The aim of this search is to identify, among 8 crystals that contain vanadium, one whose density of states near the Fermi level equals 0.659 states/eV per atom to within 0.010 states/eV per atom. Each candidate was calculated individually with the unnamed code at the r2SCAN+D3(BJ)-ATM level. The structures employed here were taken from earlier relaxations performed with PBE+D3(BJ).

Known values of mean atomic mass for the candidates are collected in the table below.

| candidate | structure | mean atomic mass (u) |
|---|---|---|
| LaVSe4 | P2/m | 84.29 |
| NbVSe2S2 | P3m1 | 60.99 |
| HfVS4 | P2/m | 59.61 |
| LaVS4 | P2/m | 53.02 |
| LaVTe4 | P2/m | 116.71 |
| VPtSe3S | P3m1 | 85.83 |
| VSnS4 | P2/m | 49.65 |
| TaVS5 | Pmm2 | 56.03 |

Previous results for crystals that contain vanadium show a general tendency for the density of states near the Fermi level to be higher when the mean atomic mass is higher, and candidates were chosen with this in mind. For LaVS4, taken first, the result is 0.182 states/eV per atom. Being below the target, this result points to a higher mean atomic mass. LaVTe4, with 116.71 u, was therefore calculated next and gives 0.657 states/eV per atom. This is the crystal sought, identified after two runs.